We determine the biaxial strain in the (0001) plane at which Ga2In5As6P (R3m) attains a mean nearest-neighbour distance of 2.5537 Å to within 0.0009 Å, using GFN1-xTB in tblite. The accessible settings are restricted to -1.5, -0.75, 0, +0.75 and +1.5 %.

A first calculation at 0 % returns 2.5457 Å.

The value obtained so far is too low. It is known that stretching a crystal usually moves its atoms apart, so the search moves to +0.75 % and obtains 2.5497 Å.

Drawing a straight line through the last two results points to about +1.50 %. The run at +1.5 %, closest to this, gives 2.5532 Å.

This lies within the tolerance, and the search ends after three runs.